**A target minimum direct gap among crystals that contain magnesium**

The target is a minimum direct gap of 3.03 eV, with a tolerance of 0.10 eV, and the candidates are 15 crystals that contain magnesium. Their minimum direct gap is calculated one by one with PBE in FLEUR MaX-R8.1.

Each candidate's mean atomic mass is known from the outset and is listed below.

| candidate | structure | mean atomic mass (u) |
|---|---|---|
| Ba2Li2Mg2O5 | P-3m1 | 37.92 |
| MgZn2TeS2 | Imm2 | 57.80 |
| MgSnO3 | cubic perovskite | 38.20 |
| Mg2SiO4 | P-3m1 | 20.10 |
| KMgBi | P4/nmm | 90.79 |
| MgTe2 | Pa-3 | 93.17 |
| MgF2 | rutile | 20.77 |
| Sr2Li2Mg2O5 | P-3m1 | 28.88 |
| Mg3AsP | Cmme | 35.76 |
| MgTiO3 | cubic perovskite | 24.03 |
| Ca2Li2Mg2O5 | P-3m1 | 20.24 |
| MgCdTe2 | P3m1 | 97.98 |
| Mg2HfTiO6 | Fm-3m | 37.10 |
| BaMgTeSe | R3m | 92.05 |
| Sr3MgNb2O9 | P-3m1 | 41.13 |

For crystals that contain magnesium, it is known from earlier results that the mean atomic mass and the minimum direct gap mostly move in opposite directions: those with a higher mean atomic mass tend to have a smaller minimum direct gap. This served as a guide in choosing. The first candidate is MgCdTe2, and its minimum direct gap comes out as 1.25 eV. Since the result lies below the target, the next candidate should have a lower mean atomic mass. This is MgZn2TeS2, with 57.80 u, and its calculation gives 1.23 eV. The calculation for MgZn2TeS2 departs from the expected trend and moves away from the target. This indicates that other factors besides the mean atomic mass play a part. The search continues with the remaining candidates. With the result too low, MgTiO3 is chosen next for its lower mean atomic mass of 24.03 u. It gives 2.19 eV. This is too low, so a crystal with a lower mean atomic mass is tried next: Mg2SiO4, whose mean atomic mass is 20.10 u. It gives 2.94 eV. This crystal therefore meets the target of 3.03 eV, and no further candidates need to be examined.